This memo records a search among 11 point defects in crystals that contain zinc for a defect formation energy of 0.622 eV within 0.100 eV, calculating one candidate at a time with PET-OMAD-S in UPET.

Candidate maximum shifts of a host atom from earlier calculations are tabulated below.

```
candidate	crystal structure	defect	max. shift of a host atom (Å)
HfZn2	cubic Laves	B interstitial, cell of 25 atoms	0.6
TiZnGa2	P4/mmm	Zn-on-Ti antisite, cell of 32 atoms	0.1
Zn3Hg2S5	R3m	Hg vacancy (site 1 of 2), cell of 29 atoms	0.3
ZnCuS2	P-4m2	Zn vacancy, cell of 31 atoms	0.1
ZrZn2Ga	P4/mmm	Zn-on-Ga antisite, cell of 32 atoms	0.0
CdZnS2	R3m	S vacancy (next to 4 Zn), cell of 31 atoms	0.7
BaZnGaPt	R3m	Ba vacancy, cell of 31 atoms	0.7
ZnCdSeS	Pmm2	S vacancy, +0.75% biaxial strain in the (100) plane, cell of 31 atoms	0.7
Zn6TeSe3S2	P3m1	Se-on-S antisite (site 2 of 2), cell of 36 atoms	0.1
ZnAu	CsCl type	Zn-on-Au antisite, cell of 32 atoms	0.1
TiZnTe4	P2/m	Te vacancy (4-fold site), cell of 23 atoms	0.6
```

For point defects in crystals that contain zinc, earlier results show that those with a larger maximum shift of a host atom mostly have a higher defect formation energy. The next candidate is chosen on this basis.

Starting with the S vacancy in CdZnS2, the calculated defect formation energy is 3.634 eV. The result is above the target, so the next candidate has a smaller maximum shift of a host atom: the Zn-on-Ga antisite in ZrZn2Ga, at 0.0 Å. It gives 0.652 eV. This crystal satisfies the requirement, so no further candidates are checked. Total: two runs.